The task is to find, among 10 films with (101) faces that contain molybdenum, a crystal whose work function is 4.81 eV within 0.03 eV. Calculations with r2SCAN in the unnamed code treat one candidate after another. Known from earlier work, the mean nearest-neighbour distance of each candidate is shown below.

| candidate | crystal structure | film | mean nearest-neighbour distance (Å) |
|---|---|---|---|
| TiNb2Mo3(101) | P4/mmm | 12.0 Å | 2.67 |
| Ni4Mo(101) | I4/m | 6.0 Å | 2.41 |
| TiTa4Mo5(101) | P4/mmm | 9.4 Å | 2.63 |
| Ta5W4Mo(101) | P4/mmm | 12.6 Å | 2.70 |
| Ta3WMo2(101) | P4/mmm | 9.1 Å | 2.69 |
| W4Mo3(101) | I4/mmm | 9.3 Å | 2.62 |
| VMo4Si2Ge(101) | I4/mcm | 8.6 Å | 2.52 |
| TaMoN(101) | P4/nmm | 8.6 Å | 2.13 |
| Ti2MoGe2(101) | P4/mbm | 12.3 Å | 2.53 |
| WMo8(101) | I4/mmm | 8.9 Å | 2.61 |

For films with (101) faces that contain molybdenum, previous calculations show a trend: as the mean nearest-neighbour distance rises, the work function mostly falls. A larger mean nearest-neighbour distance therefore suggests a smaller work function.

For Ta5W4Mo(101), calculated first, the result is 4.00 eV. Too low. The next candidate should have a smaller mean nearest-neighbour distance, so we take Ni4Mo(101) (2.41 Å). Its result is 4.79 eV. Its value matches the target of 4.81 eV within the tolerance, so this is the crystal the search looked for.